Using SevenNet with SevenNet-0, we determined which biaxial strain in the (001) plane brings the strain normal to the plane of AlIn3P4 (P-43m) to -2.260 %, allowing a deviation of 0.200 %. Runs are available at -2.4, -1.2, +1.2 and +2.4 % and at no other settings.

The first run, at -2.4 %, gives 2.305 %. The current value is too high. As a crystal that is stretched in a plane usually gets thinner across it, the appropriate next setting is +1.2 %, and this yields -1.171 %.

A straight line through the last two runs reaches the target at about +2.3 %. The nearest available setting is +2.4 %, which gives -2.351 %. This lies within the tolerance, and the search ends here.